For Si2GeSn3N8 (Pm), we look for the share of Sn replaced by Hf at which the effective electron mass comes to 0.40 mₑ within 0.01 mₑ. All runs use PBEsol and are done in GPAW. Runs can be done at 0, 33.3, 66.7 and 100 %, but not at any setting in between or beyond.

We start at 0 % and get 0.24 mₑ. Starting at one end of the range gave a value below what we want. From here the search can only go one way, so we try 66.7 %. The result is 0.40 mₑ. That meets the target of 0.40 mₑ. The search is complete after two runs.